### Tuning the density of MgZn3O4 (P3m1) by biaxial strain in the (11-20) plane

At which biaxial strain in the (11-20) plane does the density of MgZn3O4 (P3m1) come to 4.89 g/cm³, within 0.01 g/cm³? Calculations with MACE-MPA-0 in MACE 0.3.16 are used to answer this. No runs can be made at settings other than -3.6, -2.4, -1.2 and 0 %.

The first run, at 0 %, gives 4.78 g/cm³. The value so far is too low. Since stretching a crystal usually lowers its density, the next setting is -1.2 %, which gives 4.84 g/cm³. The linear estimate from the last two runs is about -2.2 %. The closest setting that can be run is -2.4 %, and it gives 4.89 g/cm³. The run at -2.4 % gives 4.89 g/cm³, which meets the target of 4.89 g/cm³ after three runs.